Crystals that contain scandium screened for a target effective hole mass

The task is to find, among 10 crystals that contain scandium, one whose effective hole mass equals 0.180 mₑ within 0.020 mₑ. Calculations with optB88-vdW in CP2K 2026.2 are done one candidate at a time. We begin with known results. Earlier calculations provide the minimum direct gap of each candidate, as listed below.

| candidate | structure | minimum direct gap (eV) |
|---|---|---|
| ScGaN2 | P3m1 | 2.11 |
| CaYScTe2Se2 | P2/m | 0.65 |
| ScN | P6_3/mmc | 1.18 |
| Sc2TeSe2 | R3m | 1.11 |
| ScPbAsI2 | P-6m2 | 0.90 |
| YScAl2N4 | P2/m | 0.80 |
| CaScBiTe2Se2 | P2/m | 0.97 |
| CaLuScTe2Se2 | P2/m | 0.59 |
| ScPtSb | half-Heusler | 0.57 |
| ScInN2 | R-3m | 1.33 |

For crystals that contain scandium, earlier results indicate that the minimum direct gap and the effective hole mass tend to rise together. This informs which candidate to try. First, ScGaN2 is calculated. Its effective hole mass is 2.284 mₑ. The value is too high. A smaller minimum direct gap is called for, so ScPtSb comes next (0.57 eV). The result is 0.186 mₑ. The result matches the target of 0.180 mₑ. This crystal is the one sought.